For Ge3N4 (I-43d), we vary the share of Ge replaced by Si until the band gap matches 4.250 eV within 0.100 eV. All runs use r2SCAN in the unnamed plane-wave code. The available settings are limited to 0, 16.7, 50, 83.3 and 100 %.

Our starting point is 50 %, with a result of 3.548 eV. Since one run alone does not reveal the direction and the value is too low, we try 16.7 % next and obtain 2.790 eV. From a straight line through the two most recent runs, the target lies at roughly 81 %. At 83.3 %, the closest available setting, we find 4.274 eV. This satisfies the tolerance, and the search concludes.